At which pressure does the density of AlB7P8 (P-6m2) come to 2.58 g/cm³, within a tolerance of 0.02 g/cm³? Calculations with PBE+D3(BJ), carried out in VASP, are used to answer this. Runs were possible at 0, 1.5, 3, 4.5 and 6 GPa only, and the discussion below is confined to these settings.

A first run is made at 1.5 GPa, yielding 2.36 g/cm³. At 4.5 GPa, the calculation gives 2.51 g/cm³. This setting was selected because the preceding value was too low and because pressure raises the density. Drawing a straight line through the two most recent results, the target would be met at approximately 5.9 GPa. The calculation is therefore made at 6 GPa, the nearest available setting, and gives 2.58 g/cm³. This lies within the tolerance, and the search therefore ends after three runs.